Target: a lattice parameter a of 5.785 Å for CoNiMo2P2 (P-62m), to within 0.002 Å, by varying the pressure. Calculations were done with SevenNet-l3i5 in SevenNet. Only 0, 1.5, 3, 4.5 and 6 GPa can be used as settings for the runs.

The run at 4.5 GPa comes out at 5.747 Å. So far the result is too low, and pressure usually shortens the lattice parameters. That points to 1.5 GPa, which gives 5.772 Å. From the last two runs, a linear estimate gives roughly -0.1 GPa. The run at 0 GPa, the closest available, yields 5.785 Å. That meets the tolerance, and the search finishes after three runs.

All runs are collected in the following table, in the order in which they were performed.

| pressure (GPa) | a (Å) |
|---|---|
| 4.5 | 5.747 |
| 1.5 | 5.772 |
| 0 | 5.785 |